Suppose we need a minimum direct gap of 1.060 eV, within 0.100 eV, and have 11 crystals that contain tin to choose from. Using HSE06 in PySCF 2.15.1, we calculate the minimum direct gap of one candidate after another. The structures used here come from an earlier relaxation with PBEsol, a different method. Each candidate's mean atomic mass is already available:

| candidate | mean atomic mass (u) |
|---|---|
| SnPbO3 (P4mm) | 75 |
| Ge3SnTe4 (Cm) | 106 |
| Si6GeSn (R3m) | 45 |
| K2GeSnO4 (C2) | 42 |
| ZrTiPd2Sn2 (P-4m2) | 98 |
| GeSnO3 (Amm2) | 48 |
| CdSnP2 (I-42d) | 73 |
| SnSiO4 (Cmmm) | 35 |
| ZnGe2SnN4 (Cm) | 48 |
| SnPbTe2 (R-3m) | 145 |
| HfSnO4 (P-4m2) | 60 |

For crystals that contain tin, earlier results suggest that the minimum direct gap is mostly smaller when the mean atomic mass is higher. We let this guide the search.

The first candidate is Ge3SnTe4, with a minimum direct gap of 0.487 eV. The result is below the target, so we move to a lower mean atomic mass. The crystal ZrTiPd2Sn2, at 98 u, gives 0.767 eV. Since the value is too low, the next candidate has a lower mean atomic mass: SnPbO3 with 75 u, giving 3.392 eV. After three runs, we stop. The results and the search rule point to a mean atomic mass between 75 u and 98 u for the wanted crystal. No candidate left untried has a value there. The nearest we found was 0.767 eV, for ZrTiPd2Sn2.